Using LDA in SIESTA, we calculate the electron affinity of 12 films with (10-10) faces one at a time until one comes to 3.68 eV, within 0.10 eV. We take the structures as relaxed with PBEsol, a separate method from the one behind the tabulated values. The band gap of each candidate is known from earlier calculations and is listed below.

```
candidate          crystal structure              film  band gap (eV)
NaLi2H3(10-10)                 P-3m1            10.5 Å            2.4
CaLiP(10-10)                   P-62m             6.0 Å            0.9
ZnTe(10-10)                   P6_3mc            11.1 Å            1.4
Al5GaN6(10-10)                  P31m            14.1 Å            3.1
ScInN2(10-10)                   R-3m             3.8 Å            0.5
Li2ZrF6(10-10)                 P-31m             8.6 Å            6.7
SiGe3(10-10)                  P6_3mc  10.3 Å, H-capped            0.8
MgSe(10-10)                 wurtzite             7.3 Å            2.8
Mg2Zn3CdO6(10-10)               P31m             5.0 Å            1.9
GeC(10-10)                  wurtzite   5.6 Å, H-capped            3.0
AlN(10-10)                  wurtzite             8.1 Å            2.7
SiGe5C6(10-10)                  P31m            14.3 Å            0.3
```

The choice is guided by what earlier results show for films with (10-10) faces, namely that a larger band gap mostly comes with a smaller electron affinity.

For the first candidate, NaLi2H3(10-10), the calculation gives 1.09 eV. The result lies below the target. We therefore move to SiGe5C6(10-10), with a smaller band gap of 0.3 eV, and obtain 4.37 eV. From a straight line through the last two results, the target should lie at a band gap of about 0.7 eV. Among the remaining crystals, SiGe3(10-10) is closest with 0.8 eV. Its result is 3.68 eV. This result is within the tolerance of the target value, so the search stops, having needed three runs.